**Screening crystals that contain sulfur by formation energy**

Among 8 crystals that contain sulfur, I looked for one with a formation energy of -0.564 eV/atom, within 0.030 eV/atom. I calculated the formation energy with PBEsol in GPAW, one candidate at a time. Each candidate is listed below with its mean atomic mass, known in advance.

| candidate | mean atomic mass (u) |
|---|---|
| ZnIn2S4 (Ama2) | 60 |
| WS3 (P4/mbm) | 70 |
| NbCrS4 (Cmmm) | 46 |
| Cd3Te2S (Imm2) | 104 |
| PtGe3S4 (Pmmm) | 68 |
| Ti2FeSeS2 (C2) | 49 |
| Cd3SeS2 (I-4m2) | 80 |
| CsLaTi2S6 (P-6m2) | 56 |

The choice of candidates follows earlier results for crystals that contain sulfur: there, those whose mean atomic mass is higher mostly have a formation energy that is higher as well.

I calculated CsLaTi2S6 first. The result was -1.466 eV/atom. Since the result was too low, the next candidate needed a higher mean atomic mass. I chose Cd3Te2S, with 104 u, and got -0.448 eV/atom. Since the result was too high, the next candidate needed a lower mean atomic mass. I chose Cd3SeS2, with 80 u, and got -0.611 eV/atom. The search ended with no crystal found. From the rule I followed and the values collected so far, I expected the mean atomic mass of the wanted crystal to fall between 80 u and 104 u. No candidate left untried has a mean atomic mass in that interval. Of the crystals I did compute, Cd3SeS2 came closest, with -0.611 eV/atom.